### Finding the biaxial strain in the (11-20) plane that gives AlCuO2 (P6_3/mmc) a chosen minimum direct gap

The goal here is to find the biaxial strain in the (11-20) plane at which AlCuO2 (P6_3/mmc) has a minimum direct gap of 2.510 eV, within 0.004 eV. We answer this with PBEsol, using VASP. You may choose only among -3.6, -2.4, -1.2 and 0 %, since no other settings can be run.

A first calculation at 0 % yields 2.522 eV. The first run was made at an extreme setting, and the result was above the target. This leaves settings on one side only. We therefore try -2.4 % next and obtain 2.472 eV. One result at -2.4 % and one at 0 % enclose the target. The next step is -1.2 %, between them, with a result of 2.502 eV. Here the search stops without success. The results for the neighbouring settings -1.2 % and 0 % fall on opposite sides of 2.510 eV, and both miss the tolerance. The closer one is -1.2 %, at 2.502 eV. A straight-line estimate between them gives about -0.7 %.